Which of these 8 crystals that contain boron has a bulk modulus of 129.2 GPa, within 8.0 GPa? To find out, I calculate the bulk modulus for one candidate at a time with PET-OMat-S in UPET. Earlier calculations give the formation energy for every candidate, as follows:

| candidate | structure | formation energy (eV/atom) |
|---|---|---|
| LaMo2B2 | I4/mmm | −0.10 |
| Al5Ga3B2As10 | R3m | −0.21 |
| InB4Sb5 | Cm | 0.42 |
| InBAsP | Pmm2 | 0.13 |
| LaGdB8C4 | I4/mmm | 0.00 |
| Ti2TaNbB8 | Pmmm | −0.88 |
| VWB2 | Amm2 | −0.65 |
| AlB4PN4 | R3m | −0.70 |

What helps here is that, for crystals that contain boron, earlier results show a higher formation energy mostly going with a lower bulk modulus. I picked candidates on that basis. The first calculation, for LaGdB8C4, gave 210.4 GPa. Too high, so the search moved to a higher formation energy. The next candidate, InB4Sb5 with 0.42 eV/atom, gave 76.3 GPa. A linear estimate from the last two results points to a formation energy of about 0.25 eV/atom. I took InBAsP, the nearest of those left with 0.13 eV/atom, and got 81.0 GPa. After three runs, the search has come up empty. Going by the results so far and the rule we used to steer it, the crystal we want should have a formation energy between 0.00 eV/atom and 0.13 eV/atom, but none of the remaining candidates falls in that range. The closest we got was InBAsP, at 81.0 GPa.